The question is at which biaxial strain in the (001) plane the mean nearest-neighbour distance of La4Ni3O8 (I4/mmm) reaches 2.1737 Å, within 0.0020 Å. Calculations with PBE in VASP 6.6.1 answer it. Calculations can be performed at -1, 0, +1 and +2 % and at no other setting.

The first run is made at 0 %. It gives 2.1582 Å.

Status: the value is too low. Known relation: stretching a crystal usually moves its atoms apart. Next setting: +1 %. Result: 2.1732 Å. The tolerance is met. The search concludes with two runs in total.